### Matching a required mean nearest-neighbour distance across crystals that contain silicon

To determine which of 9 crystals that contain silicon has a mean nearest-neighbour distance of 2.530 Å (tolerance 0.030 Å), successive PBE calculations were performed in CP2K 2026.2, one candidate at a time. The mean atomic mass of every candidate is known in advance and is given in the following table.

```
candidate   structure  mean atomic mass (u)
CoPdSi2        Pmc2_1                    55
Si7Ge3Sn2          Cm                    54
Si6GeSn5         P31m                    70
NiPdSiGe         Pmm2                    66
ZrHfSi4          P2/c                    64
YRe2SiB          Cmcm                   100
ZnSi2GeN4         I-4                    31
Co4SiGe3           Cm                    60
Si4GeSnO12         C2                    28
```

For crystals that contain silicon, previous calculations indicate that those with a higher mean atomic mass mostly also have a larger mean nearest-neighbour distance, and the next candidate was chosen on this basis.

For the first candidate, ZnSi2GeN4, the calculation gave 1.875 Å.

To raise the value, a candidate with a higher mean atomic mass was selected. Si6GeSn5, with 70 u, gave 2.550 Å.

This crystal thus satisfies the target of 2.530 Å and concludes the search.